Which of 15 indium-doped crystals has a maximum gap near the Fermi level of 2.987 eV, within 0.100 eV? The maximum gap near the Fermi level is calculated with PBEsol in the unnamed plane-wave code, one candidate at a time. From earlier calculations, the candidates have the following changes in volume per atom:

```
candidate     crystal structure                      defect  change in volume (%)
TiZnO3                      R3c  In-doped, cell of 40 atoms                   1.4
Si3GeO8                    P2/m  In-doped, cell of 48 atoms                   3.8
Ag2O3                      Fdd2  In-doped, cell of 30 atoms                   0.6
MgWO4                      P2/c  In-doped, cell of 24 atoms                   2.9
SiGeSnN4                     Pm  In-doped, cell of 28 atoms                  −0.2
Mg2Zn2Hg3Te7                 Cm  In-doped, cell of 28 atoms                   2.7
ZnCu2GeS4                Pmn2_1  In-doped, cell of 32 atoms                   1.7
Zr3GeO8                    Cmmm  In-doped, cell of 48 atoms                   0.3
BaNi2As2O8                  R-3  In-doped, cell of 52 atoms                   1.7
GeO2                   P4_12_12  In-doped, cell of 24 atoms                   4.3
ZnCd4Te4Se                I-4m2  In-doped, cell of 50 atoms                   0.8
YNbGe2O8                    I-4  In-doped, cell of 24 atoms                   5.5
Si3CO8                       C2  In-doped, cell of 48 atoms                   3.7
TiNiO3                      R-3  In-doped, cell of 40 atoms                   2.4
ZnCd3SeS3                  Ima2  In-doped, cell of 32 atoms                   2.6
```

Within indium-doped crystals, earlier results indicate that the maximum gap near the Fermi level is mostly larger where the change in volume per atom is larger. This guides which candidate comes next.

1. The first candidate is In-doped ZnCu2GeS4, with a maximum gap near the Fermi level of 0.511 eV.
2. Too low, so the search moves to a larger change in volume per atom and takes In-doped GeO2 (4.3 %), which yields 3.014 eV.

That matches the target of 2.987 eV, so this is the crystal sought. The search ends after two runs.